## Finding a given formation energy among crystals of space group P4mm that contain silicon

I looked for a crystal among 11 crystals of space group P4mm that contain silicon with a formation energy of −0.5348 eV/atom within 0.0200 eV/atom, calculating one candidate at a time with PBEsol in VASP.

Below is the mean nearest-neighbour distance of each candidate, taken from earlier calculations.

| candidate | mean nearest-neighbour distance (Å) |
|---|---|
| MgIn2Si2 | 2.6981 |
| TaSiGe | 2.7055 |
| NiPdSi2 | 2.3612 |
| CoNiPd2Si4 | 2.3631 |
| Ti2W2SiGe | 2.5690 |
| SrIn2Si2 | 2.8140 |
| CoPdPtSi3 | 2.5153 |
| Ni3PdPt2Si6 | 2.3466 |
| Na2Zn2SiSe | 2.6708 |
| Mo2Si3Ge | 2.5955 |
| YTaCu2Si4 | 2.5113 |

Among crystals of space group P4mm that contain silicon, a larger mean nearest-neighbour distance has mostly gone with a higher formation energy in earlier results. That guided the choice here.

First candidate: SrIn2Si2, giving 0.0050 eV/atom. That is too high, so the next candidate has a smaller mean nearest-neighbour distance: CoPdPtSi3, at 2.5153 Å. It gives −0.3721 eV/atom. The linear estimate from the last two results is a mean nearest-neighbour distance of about 2.3864 Å. The closest remaining candidate is CoNiPd2Si4, at 2.3631 Å, giving −0.5333 eV/atom. That meets the target of −0.5348 eV/atom, and the search stops after three runs.